For GaN (wurtzite), the pressure was sought at which the band gap equals 1.985 eV, within 0.020 eV. The answer was obtained from PBE calculations in FLEUR. No runs can be made at settings other than 0, 2.5, 5, 7.5 and 10 GPa.

A first run was made at 0 GPa and gave 1.723 eV.

Since the first run already used an extreme setting and its value came out too low, the search could only continue in one direction. The next run was made at 5 GPa, which gave 1.907 eV.

A linear estimate from the last two runs puts the target at about 7.1 GPa, so the nearest setting available, 7.5 GPa, was used next. It gave 1.992 eV.

The target of 1.985 eV is met within the tolerance, so no further runs were needed.